### In-plane stress of Ru (hcp) as a function of biaxial strain in the (10-10) plane

Which biaxial strain in the (10-10) plane brings the in-plane stress of Ru (hcp) to -11.951 GPa, within 2.000 GPa? EAM calculations in LAMMPS are made at several settings to find out. Runs are available only at -3, -1.5, +1.5 and +3 %.

The first run, at +1.5 %, gives 3.874 GPa.

So far the value was too high. The next setting, -1.5 %, lies on the side indicated by the fact that more stretching needs more tensile stress. Its result was -12.916 GPa.

The value is close enough to the target, so no further run is needed. The search took two runs.

Interpolation between the results gives about -1.33 % for exactly -11.951 GPa.